## Target linear thermal expansion coefficient at 300 K in crystals with the Heusler structure

The task is to find, among 11 crystals with the Heusler structure, one with a linear thermal expansion coefficient at 300 K of 12.73 ×10⁻⁶/K, within 0.20 ×10⁻⁶/K. Candidates are calculated one by one with PBEsol in VASP 6.6.1. We start from earlier calculations of the bulk modulus. The table gives it for every candidate.

```
candidate	bulk modulus (GPa)
HfZnCu2	145.97
NbGaFe2	236.69
TiAlAu2	157.47
TiZnCu2	147.92
ZrZnCu2	138.50
BeAlNi2	179.50
Li2AgAu	60.79
VGaFe2	248.17
HfAlAu2	159.98
ScNi2Sn	143.85
TaGaNi2	214.47
```

For crystals with the Heusler structure, bulk modulus and linear thermal expansion coefficient at 300 K mostly move in opposite directions in earlier results. A higher bulk modulus thus points to a smaller linear thermal expansion coefficient at 300 K. This rule is limited to crystals with the Heusler structure. We start with HfAlAu2, which gives 11.40 ×10⁻⁶/K. Too low. Next comes TiZnCu2, whose bulk modulus is lower at 147.92 GPa. Its result is 12.82 ×10⁻⁶/K. This crystal meets the target. No further candidates are needed.